Among 11 crystals that contain cobalt, we look for a mean nearest-neighbour distance of 2.476 Å, give or take 0.010 Å. The candidates are calculated one after another using MACE-MPA-0 in MACE.

The table below gives the known mean atomic mass of each candidate.

| candidate | structure | mean atomic mass (u) |
|---|---|---|
| CoGe | P6_3/mmc | 65.8 |
| TaNbCoRu5 | Immm | 104.8 |
| CoMo2S4 | C2/m | 54.2 |
| Ti4Al6Co7 | Im-3m | 45.1 |
| TaCo2Ir | P4/mmm | 122.8 |
| CoRu | Cmmm | 80.0 |
| Mn2CoSb | F-43m | 72.6 |
| YZrFe2Co2 | Imm2 | 68.3 |
| Al5CoPd3 | Imm2 | 57.0 |
| CoRh | P3m1 | 80.9 |
| ZrCoSb | half-Heusler | 90.6 |

For crystals that contain cobalt, earlier results suggest a simple guide: a higher mean atomic mass usually comes with a larger mean nearest-neighbour distance. For TaCo2Ir, the first candidate, we obtain 2.648 Å. Too high. We move to ZrCoSb, whose mean atomic mass is lower at 90.6 u, and get 2.636 Å. That is too high, so the next candidate should have a lower mean atomic mass: Al5CoPd3, with 57.0 u. It gives 2.507 Å. A straight line through the last two results puts the target at a mean atomic mass of about 48.9 u. Of the crystals left, Ti4Al6Co7 comes nearest, at 45.1 u, and gives 2.478 Å. That meets the target of 2.476 Å, and this crystal is the one we were after.